The task is to identify, among 16 crystals that contain oxygen, one with a band gap of 2.076 eV within 0.200 eV. Calculations with HSE06@PBE in GPAW 26.7.0 are carried out for one candidate at a time. The structures used here were relaxed beforehand with PBEsol. For all candidates the mean atomic mass is available in advance. The values are as follows.

| candidate | structure | mean atomic mass (u) |
|---|---|---|
| Sr2NbInO6 | P4/mmm | 47.90 |
| Mg3TeO6 | R-3 | 29.65 |
| Mg2ZrPbO6 | Fm-3m | 44.30 |
| W3MoO12 | P4/mmm | 52.47 |
| SrCaZr2O6 | I-42m | 40.61 |
| NaLi2Rh3O6 | C2/m | 36.80 |
| SrLi2Nb2O7 | Cmcm | 33.28 |
| CsRbAu2O4 | Amm2 | 84.54 |
| MgO2 | R-3m | 18.77 |
| Al6TeO12 | R-3 | 25.34 |
| WO3 | Cmcm | 57.96 |
| NbSbO4 | P2_1/c | 46.44 |
| KBrO3 | R3m | 33.40 |
| HfSi2GeO8 | Cmm2 | 36.27 |
| NbGaO4 | Cmmm | 37.77 |
| CO2 | P6_322 | 14.67 |

For crystals that contain oxygen, a higher mean atomic mass has mostly been accompanied by a smaller band gap in earlier results. This relation is used to direct the search.

The first candidate is Al6TeO12, whose band gap comes out as 5.258 eV. Because the result is too high, a candidate with a higher mean atomic mass followed, namely W3MoO12 with 52.47 u. The calculated value is 1.804 eV. From a linear estimate through the last two points, a mean atomic mass of about 50.33 u is expected to meet the target. Sr2NbInO6, with 47.90 u, lies closest, and it gave 1.975 eV. The result matches the target of 2.076 eV, so this is the crystal that was looked for.